Question: which of 9 crystals of space group Pmm2 has a mean nearest-neighbour distance of 2.6705 Å, within 0.0200 Å? The mean nearest-neighbour distance is calculated with PBE in VASP 6.6.1, one candidate at a time.

The mean atomic mass of each candidate is already known:

| candidate | mean atomic mass (u) |
|---|---|
| Zr2SeO3 | 52 |
| Ga2Tl2SbAsP2 | 101 |
| Zr2HfNbO8 | 48 |
| Zr3Ti4MoSi8 | 49 |
| Sr2ZrHfO6 | 54 |
| MnCoNi4Pt2 | 92 |
| WMoC2 | 76 |
| InAg6Sn | 110 |
| Si5Sn3 | 62 |

Guide: among crystals of space group Pmm2, earlier results link a higher mean atomic mass with a larger mean nearest-neighbour distance in most cases. The first candidate is MnCoNi4Pt2. Its mean nearest-neighbour distance comes out as 2.5282 Å. The value falls short of the target, so the choice moves to a higher mean atomic mass. Ga2Tl2SbAsP2 (101 u) gives 2.5408 Å. Too low, so next a crystal with a higher mean atomic mass: InAg6Sn, at 110 u. It gives 2.9400 Å. All three runs are done, and none gives the wanted crystal. By the search rule and the results, its mean atomic mass should be between 101 u and 110 u, but no untried candidate falls there. The closest result was 2.5408 Å, for Ga2Tl2SbAsP2.